The task is to find which of 11 crystals that contain aluminium has a bulk modulus of 118.22 GPa, within 6.00 GPa. The bulk modulus is calculated for one candidate at a time, with LDA in SIESTA.

Earlier calculations supply the volume per atom. The table gives it for every candidate.

```
candidate   structure  volume per atom (Å³)
Al5Co            R-3c                13.825
ZnAlCdAgS4        I-4                20.846
AlGa2InSb4         Cm                29.693
AlBP2           P-4m2                15.600
InAlSb2           R3m                31.137
Al2CuAgS4         I-4                19.031
Al6SiGe         P-6m2                15.871
AlRu2W        Heusler                13.785
AlGa2InO6          R3                 9.954
VAl3           I4/mmm                14.032
LiAlPtSn        F-43m                15.811
```

Among crystals that contain aluminium, a larger volume per atom mostly goes with a lower bulk modulus. Earlier results show this. The choice of candidate follows from it. Al2CuAgS4 is calculated first. Its bulk modulus is 87.70 GPa. The result is below the target. So a crystal with a smaller volume per atom comes next: Al6SiGe, at 15.871 Å³. It yields 80.70 GPa. For Al6SiGe, the value went the wrong way. The rule of thumb failed here. The volume per atom alone does not decide. The search continues. Since the value falls short of the target, the next candidate is AlRu2W, whose volume per atom is smaller at 13.785 Å³. Its result is 295.04 GPa. A linear estimate from the last two results points to a volume per atom near 15.506 Å³. The closest candidate left is AlBP2, with 15.600 Å³. Its result is 117.74 GPa. This crystal is the one sought. The search ends.